The question here is simple: which pressure gives NaHf2BiO6 (P4/mmm) a lattice parameter c of 7.99 Å, to within 0.01 Å? We answer it step by step with r2SCAN calculations in VASP. Runs are possible at 0, 5, 10 and 20 GPa, and at no other settings in between or beyond these.

Our first calculation is at 5 GPa. The result is 8.13 Å.

So far the value is too high. Since pressure usually shortens the lattice parameters, the next setting to try is 20 GPa, which gives 7.99 Å.

The result is close enough to the target value of 7.99 Å, so no further runs are needed.